The aim was to find which of 9 crystals of space group Pmm2 had a density of states near the Fermi level of 0.236 states/eV per atom, within 0.040 states/eV per atom. The density of states near the Fermi level was calculated with AM05 in VASP for one candidate at a time. The crystal structures had been relaxed beforehand with PBEsol. The mean atomic mass of each candidate was already known and is listed in the following table.

```
candidate,mean atomic mass (u)
VCuSeS,56.38
Si3Ge3PbC,65.17
IrRu3,123.86
NiPdSiGe,66.46
FeCo,57.39
IrMo3,120.02
InCuSn2O6,51.18
NiIrRu2,113.26
Co3Ir,92.25
```

Among crystals of space group Pmm2, a higher mean atomic mass had been found mostly to go with a higher density of states near the Fermi level in earlier results. The search made use of this trend.

Starting with Co3Ir, the calculation gave 1.152 states/eV per atom. Being too high, the result led to the choice of InCuSn2O6, a crystal with a lower mean atomic mass of 51.18 u, which yielded 0.241 states/eV per atom. This crystal satisfied the requirement of 0.236 states/eV per atom, and the search closed after two runs.